A maximum zone-centre phonon frequency without LO shift of 432 cm⁻¹, to within 10 cm⁻¹, is the aim of a search among 11 crystals of three elements. Candidates are calculated one at a time with PET-OMat-S+D3(BJ) in UPET 0.3.1. Values of the mean atomic mass are known for all candidates and are summarised below.

| candidate | mean atomic mass (u) |
|---|---|
| Bi3Te2Se (P3m1) | 160 |
| Bi2SeO2 (I4/mmm) | 106 |
| SbSeS (C2/m) | 78 |
| Ga8Se5S3 (P3m1) | 66 |
| ZnCdCl4 (P2/m) | 53 |
| W2TeSe3 (Pmm2) | 122 |
| GaIn4P5 (Cm) | 68 |
| Al2AsP (Cm) | 40 |
| ScB7N8 (Cmm2) | 15 |
| AgAuBr2 (P3m1) | 116 |
| In8Se5S3 (Cm) | 88 |

Earlier results for crystals of three elements indicate that a higher mean atomic mass mostly comes with a lower maximum zone-centre phonon frequency without LO shift, and the candidates are chosen with this in mind. A maximum zone-centre phonon frequency without LO shift of 326 cm⁻¹ is obtained for the first candidate, Ga8Se5S3. The result falls short of the target, and a candidate with a lower mean atomic mass is therefore chosen, namely ZnCdCl4 (53 u). It yields 246 cm⁻¹. The value obtained for ZnCdCl4 does not follow the expected tendency and moves away from the target. The mean atomic mass alone is thus not decisive, and the search proceeds. As the value is too low, Al2AsP is calculated next, its mean atomic mass being lower at 40 u. The result is 435 cm⁻¹. With this result, the search is concluded. This crystal meets the target.